### Bulk modulus of Ga3AsP2 (Cc) as a function of share of Ga replaced by In

At which share of Ga replaced by In does the bulk modulus of Ga3AsP2 (Cc) come to 68 GPa, within 1 GPa? Calculations with PBEsol in the unnamed code give the answer. Keep in mind that runs exist for 33.3, 66.7, 83.3 and 100 % only.

We start at 100 %, which gives 63 GPa.
With the first run at the edge of the range and its value too low, there is just one direction left. We continue with 83.3 % and obtain 65 GPa.
A linear estimate from the last two runs puts the target near 58 %. We use the closest available setting, 66.7 %, and get 68 GPa.
Since this is within the tolerance, the search is complete.